Finding the strain along [0001] under uniaxial stress at which Hf4NbCrN6 (P-3m1) reaches a target maximum atomic spin moment

The task is to bring the maximum atomic spin moment of Hf4NbCrN6 (P-3m1) to 2.415 μB, within 0.005 μB, by changing the strain along [0001] under uniaxial stress. Each run is an HSEsol calculation in VASP 6.6.1. Before these calculations, all structures had been relaxed with PBEsol. We can only run the calculation at -1.2, 0, +1.2 and +2.4 %. No other settings are available.

At +2.4 %, the first run gives 2.462 μB. The first run used the setting at one end of the range, and its result was too high. Only settings on one side remain. The next run uses 0 % and gives 2.383 μB. By a straight line through the last two runs, the target lies near +1.0 %. The nearest setting is +1.2 %. It yields 2.418 μB. The value matches 2.415 μB within the tolerance, and no further run is needed.